Calculations with LDA in SIESTA were used to find the biaxial strain in the (110) plane that brings the mean nearest-neighbour distance of In2BiSb (P4mm) to 3.0203 Å within 0.0006 Å. Calculations are available only at -2.4, -1.2, 0, +1.2 and +2.4 %.

The search starts at 0 %, with a result of 3.0237 Å.

The result is too high. The side of the next step is fixed by the fact that stretching a crystal usually moves its atoms apart, and the run at -2.4 % gave 3.0184 Å.

Drawing a straight line through the last two points places the target at about -1.5 %. The run at -1.2 %, the nearest available setting, gives 3.0213 Å.

Neither -2.4 % nor -1.2 %, which are neighbouring settings, gives a result within the tolerance of the target, although the target of 3.0203 Å lies between their results. The closer of the two is -1.2 %, at 3.0213 Å. The target would be reached at about -1.6 % on a straight line between them.

The runs are collected below in the order in which they were made.

```
strain (%)  mean nearest-neighbour distance (Å)
0                                        3.0237
-2.4                                     3.0184
-1.2                                     3.0213
```